Finding the biaxial strain in the (001) plane that gives TiGeSnC (Pmm2) a chosen density

Task: find the biaxial strain in the (001) plane at which TiGeSnC (Pmm2) has a density of 5.439 g/cm³, give or take 0.004 g/cm³. Each run uses PET-OMAD-S in UPET. Only a fixed set of settings is allowed: -1, -0.5, 0, +0.5 and +1 %.

To begin, we take 0 %. This yields 5.480 g/cm³. The result so far is too high. Physics gives a guide here: stretching a crystal usually lowers its density. Following it, we choose +0.5 % and obtain 5.460 g/cm³. A linear estimate from the last two points puts the target near +1.02 %. We run at +1 %, the closest setting on offer, and get 5.441 g/cm³. That lies within the tolerance. The search is complete after three runs.

Here are all the runs from this section, listed in the order they were made.

```
strain (%)  density (g/cm³)
0                     5.480
0.5                   5.460
1                     5.441
```